## Adjusting the thickness of a film with (11-20) faces to set the density of states near the Fermi level of Hf3N2 (R-3m)

In this section, the thickness of a film with (11-20) faces was sought at which the density of states near the Fermi level of Hf3N2 (R-3m) reached 0.72 states/eV per atom to within 0.01 states/eV per atom. The runs were made with PBE in Quantum ESPRESSO. No settings other than 6.4, 8, 9.7 and 11.3 Å could be used for the runs.

At 9.7 Å, the first calculation yielded 0.50 states/eV per atom. The value was too low. Since one run alone did not indicate the direction, a second one followed at 6.4 Å, giving 0.72 states/eV per atom. This met the target: at 6.4 Å, the value was 0.72 states/eV per atom, after two runs in all.